This search looks for the biaxial strain in the (0001) plane that brings the band gap of CaAlSiH (P3m1) to 0.85 eV, within 0.01 eV, using HSE06@PBE in GPAW. These calculations use structures previously relaxed with PBEsol. Runs are possible only at -3, -2, -1 and 0 %.

Starting at -1 %: 0.82 eV. The value is below the target. A single run says nothing about direction, so 0 % is tried as well and gives 0.77 eV. By a straight line through the last two points, the target lies at about -1.6 %. The run at -2 %, the closest setting available, gives 0.87 eV. No setting meets the target of 0.85 eV. The results of -2 % and -1 %, neighbouring settings, lie on either side of it, but neither is within the tolerance. Closest is -2 %, with 0.87 eV. A straight line between the two results reaches 0.85 eV at about -1.6 %.

Table of these runs, chronological:

```
strain (%),band gap (eV)
-1,0.82
0,0.77
-2,0.87
```